Of 10 crystals of three elements, one is sought whose maximum zone-centre phonon frequency without LO shift is 208.33 cm⁻¹, within 20.00 cm⁻¹. Runs use PET-OMAD-S in UPET 0.3.1, one candidate after another. Each candidate's mean atomic mass is known beforehand. The values are as follows.

```
candidate         mean atomic mass (u)
NaLiC2 (Imm2)                     13.5
Al2Cu5Pt (R-3m)                   70.8
Y3Sc4N7 (Cm)                      38.9
CuAuSn2 (P-3m1)                  124.5
Li2AlPd (F-43m)                   36.8
TiNbC (R3m)                       50.9
LaCuO2 (R-3m)                     58.6
CdPb2Te3 (P-3m1)                 151.6
MgSnN2 (R3m)                      42.8
Ag3AuSn4 (P2/m)                  124.4
```

In earlier results for crystals of three elements, the maximum zone-centre phonon frequency without LO shift was mostly lower where the mean atomic mass was higher. This rule, limited to crystals of three elements, informs the selection. For Li2AlPd, the first candidate, the maximum zone-centre phonon frequency without LO shift is 432.12 cm⁻¹. That is too high, so next comes a crystal with a higher mean atomic mass: LaCuO2, at 58.6 u. It gives 626.02 cm⁻¹. Against the rule of thumb, LaCuO2 ends up further from the target. Clearly mean atomic mass is not the only factor. The search goes on. Since the value is too high, Al2Cu5Pt is chosen for its higher mean atomic mass of 70.8 u. Its result is 290.50 cm⁻¹. Above the target, so the search moves to a higher mean atomic mass. Ag3AuSn4, with 124.4 u, gives 190.04 cm⁻¹. This is the crystal that was looked for, so the search ends here.